## Finding a crystal with a wanted defect formation energy among oxygen vacancies in crystals that contain oxygen

Using VASP 6.6.1 with PBEsol, the defect formation energy is calculated for one candidate at a time, to find which of 12 oxygen vacancies in crystals that contain oxygen has a value of 3.837 eV, within 0.100 eV.

The maximum shift of a host atom of each candidate is already known from earlier calculations and is listed in the table below.

| candidate | crystal structure | defect | max. shift of a host atom (Å) |
|---|---|---|---|
| Cu2O | P4_2/nnm | O vacancy, +0.8% biaxial strain in the (001) plane, cell of 23 atoms | 0.33 |
| LaYTa2O8 | P2 | O vacancy (site 2 of 4), cell of 23 atoms | 0.24 |
| MgGeO3 | C2/m | O vacancy (next to 1 Ge and 2 Mg), cell of 29 atoms | 0.23 |
| Cs6CuAuO2 | P-6m2 | O vacancy, cell of 29 atoms | 0.38 |
| SiO2 | C2 | O vacancy (site 5 of 5), cell of 35 atoms | 0.24 |
| HfGeSn2O8 | Immm | O vacancy (next to 1 Ge and 2 Sn), cell of 23 atoms | 0.19 |
| ZnCdW2O8 | P2 | O vacancy (site 4 of 4), cell of 23 atoms | 0.91 |
| La2SeO2 | P-3m1 | O vacancy, cell of 29 atoms | 0.11 |
| TaNbO5 | Pm | O vacancy (site 4 of 5), cell of 27 atoms | 0.20 |
| TiVO4 | Cmmm | O vacancy (next to 2 Ti and 1 V), cell of 23 atoms | 0.30 |
| ZrO2 | Pca2_1 | O vacancy (4-fold site), cell of 23 atoms | 0.08 |
| Ba2SO | R-3m | O vacancy, cell of 27 atoms | 0.19 |

Among oxygen vacancies in crystals that contain oxygen, the defect formation energy has mostly been found to decrease as the maximum shift of a host atom becomes larger in earlier results, so this helped decide which candidate to try next.

The O vacancy in TaNbO5 is calculated first, with a result of 5.837 eV. Since the result is above the target, a crystal with a larger maximum shift of a host atom is chosen next. This is the O vacancy in Cs6CuAuO2, whose maximum shift of a host atom is 0.38 Å, and it gives 3.473 eV. A linear estimate points to a maximum shift of a host atom of about 0.35 Å. Among the remaining crystals, the O vacancy in Cu2O is closest (0.33 Å). For it, 1.061 eV is found. The result for the O vacancy in Cu2O moved away from the target, against the rule of thumb, so the maximum shift of a host atom is not all that counts. The search goes on from here. Since the result is below the target, a crystal with a smaller maximum shift of a host atom is chosen next. This is the O vacancy in MgGeO3, whose maximum shift of a host atom is 0.23 Å, and it gives 3.887 eV. With this value inside the tolerance, this crystal is the one that was looked for.